We look for the pressure that gives Al4As2PN (R3m) a lattice parameter c of 35.710 Å, to within 0.060 Å, using GFN1-xTB in tblite. The setup allows runs at 0, 3, 6 and 9 GPa and at no other settings.

At 0 GPa the calculation returns 36.657 Å. So far the value is too high, and pressure usually shortens the lattice parameters. This points to 6 GPa as the next setting. It gives 35.837 Å. Right direction, too short a step. The next run at 9 GPa gives 35.515 Å. The target of 35.710 Å lies between the results for 6 GPa and 9 GPa, which are neighbouring settings, but neither result falls within the tolerance. The closest is 6 GPa, with 35.837 Å. A straight line between the two results reaches the target at about 7.2 GPa. The search ends without a match.